### Adjusting biaxial strain in the (001) plane to reach a target Fermi velocity in TiAl3 (I4/mmm)

Calculations with PBEsol in the unnamed code are used to find at which biaxial strain in the (001) plane the Fermi velocity of TiAl3 (I4/mmm) equals 4.8 ×10⁵ m/s, within 0.1 ×10⁵ m/s. Calculations are available only at -0.75, 0, +0.75 and +1.5 %.

The search begins at +0.75 %, which gives 4.5 ×10⁵ m/s.

This is below the target. One run does not show which way to go, so a second run is made at 0 %. It gives 4.6 ×10⁵ m/s.

The direction was right, but the step was too short. A run at −0.75 %, further along, gives 4.8 ×10⁵ m/s.

Since the value is now within the tolerance, no further runs are needed. The search took three runs in all.